At which pressure does the density of HfTa3C4 (Pm-3m) come to 14.488 g/cm³, within 0.020 g/cm³? We determine this with PET-OMAD-S in UPET 0.3.1. The available settings are 0, 2.5, 5 and 7.5 GPa, and no others.

The search begins at 0 GPa, where the result is 14.257 g/cm³. The current result is too low. It is known that pressure raises the density. The search accordingly steps to 2.5 GPa, where the value becomes 14.379 g/cm³. A linear estimate from the last two runs places the target near 4.7 GPa. We run at 5 GPa, the closest setting available, and obtain 14.496 g/cm³. The value falls within the tolerance, and the search concludes here.